### Setting the lattice parameter a of Nb (bcc) by means of pressure

This section looks for the pressure that gives Nb (bcc) a lattice parameter a of 3.29 Å, within 0.01 Å. All runs use MS2 in VASP 6.6.1. Calculations are available only at 0, 4, 8 and 16 GPa.

At 16 GPa, the first run gives 3.20 Å. A result that is too low calls for a change of setting. The change is chosen because pressure usually shortens the lattice parameters. 4 GPa is taken next. It yields 3.26 Å.

A linear estimate gives about −2.0 GPa. The run is made at 0 GPa, as close as the settings allow. The result is 3.29 Å. The result matches the target of 3.29 Å within the tolerance. No further run is needed.